Choosing biaxial strain in the (0001) plane to set the mean nearest-neighbour distance of Ga2Ge2Te5 (R3m)

I search for the biaxial strain in the (0001) plane that brings the mean nearest-neighbour distance of Ga2Ge2Te5 (R3m) to 2.807 Å ± 0.002 Å, calculating with rev-vdW-DF2 in VASP 6.6.1. I can run calculations only at the following settings: -0.75, 0, +0.75 and +1.5 %.

The first run, at +1.5 %, gives 2.830 Å. So far the result is too high. Because stretching a crystal usually moves its atoms apart, the next run used +0.75 %. It gives 2.820 Å.

Drawing a straight line through the last two results puts the target near -0.22 %. At 0 %, the nearest setting, I obtain 2.810 Å. Since the last step helped but did not suffice, I go further, to -0.75 %, and obtain 2.801 Å. I found no setting that works. The target of 2.807 Å lies between the results for -0.75 % and 0 %, which are neighbours in the list, yet both miss the tolerance. Closest: 0 %, with 2.810 Å. Linear interpolation puts the target near -0.25 %.